Which of 14 crystals that contain aluminium reaches an elastic constant C11 of 115.9 GPa, within 10.0 GPa? Each candidate is calculated in turn with PET-OMAD-S in UPET 0.3.1. The table below lists the formation energy of every candidate, taken from earlier calculations.

<table>
<tr><th>candidate</th><th>structure</th><th>formation energy (eV/atom)</th></tr>
<tr><td>Sc3Al2GaN6</td><td>R3</td><td>-1.409</td></tr>
<tr><td>Al3Sn</td><td>P6_3/mmc</td><td>0.133</td></tr>
<tr><td>AlInP2</td><td>P-4m2</td><td>-0.375</td></tr>
<tr><td>AlTl5Bi6</td><td>I4/mmm</td><td>0.032</td></tr>
<tr><td>Al2InP2N</td><td>I-4m2</td><td>-0.475</td></tr>
<tr><td>Sc3AlInN5</td><td>R3m</td><td>-1.433</td></tr>
<tr><td>Mg4AlSb</td><td>R-3m</td><td>-0.112</td></tr>
<tr><td>YAlN2</td><td>R-3m</td><td>-1.416</td></tr>
<tr><td>Al2CuAg</td><td>P-3m1</td><td>0.014</td></tr>
<tr><td>AlGePbH</td><td>P3m1</td><td>0.141</td></tr>
<tr><td>Al2In2Sb3P</td><td>R3m</td><td>-0.108</td></tr>
<tr><td>AlGaIn2P4</td><td>P3m1</td><td>-0.312</td></tr>
<tr><td>Zr2Al3Ga3</td><td>P-4m2</td><td>-0.503</td></tr>
<tr><td>AlIn2AsP2</td><td>I-4m2</td><td>-0.299</td></tr>
</table>

For crystals that contain aluminium, earlier results show that a higher formation energy mostly goes with a lower elastic constant C11, and this guides the choice.

For Sc3AlInN5, the first candidate, the elastic constant C11 comes out as 385.8 GPa. Since the result lies above the target, the next candidate should have a higher formation energy. The choice is Al2CuAg (0.014 eV/atom), giving 86.2 GPa. A linear estimate from the last two results places the target near a formation energy of -0.129 eV/atom. The closest remaining candidate is Mg4AlSb (-0.112 eV/atom), which gives 74.0 GPa. Contrary to the rule of thumb, Mg4AlSb lies further from the target, which shows that the formation energy does not decide alone. The search continues. Since the result is too low, AlGaIn2P4 is taken next, with its lower formation energy of -0.312 eV/atom. It gives 119.2 GPa. This is the crystal in question, and no further candidates need be examined.